The effective hole mass of GaAgHg2Se4 (I-42m) is to be brought to 0.335 mₑ, within 0.010 mₑ, by varying the share of Se replaced by S. Each run is an HSE06 calculation in VASP 6.6.1. Only the settings 0, 25, 75 and 100 % are available for runs.

First run: 0 %, giving 0.182 mₑ. An extreme setting was tried first, and its value is too low. The search therefore moves to the remaining side, starting with 25 %, which yields 0.227 mₑ. A straight line through the last two runs reaches the target at about 85 %. The nearest available setting is 75 %, which gives 0.333 mₑ. At 75 % the value is 0.333 mₑ, which meets the target of 0.335 mₑ. The search took three runs.